For Mo2Se3S (P3m1), which biaxial strain in the (0001) plane brings the density to 6.253 g/cm³, within 0.010 g/cm³? We calculate it with rev-vdW-DF2, using VASP. Any run has to use one of 0, +1, +2 and +3 %. Settings in between are not available.

The first calculation is at 0 %, and it gives 6.443 g/cm³. The current value is too high, and stretching a crystal usually lowers its density. So the next run uses +2 %. The result is 6.251 g/cm³. That is within the tolerance, so the search stops here.